The aim was to find the biaxial strain in the (0001) plane at which the density of Ru (hcp) reached 12.41 g/cm³, within 0.03 g/cm³. This was determined by calculations with LDA in SIESTA 5.4.2. Runs were possible only at the following settings: -1, 0, +1 and +2 %.

At 0 %, the initial calculation yielded 12.76 g/cm³.

The current value was too high, and because stretching a crystal usually lowers its density, the search turned to the side this implied. At +2 % the result was 12.41 g/cm³.

This met the target of 12.41 g/cm³ within the tolerance, and no further runs were made.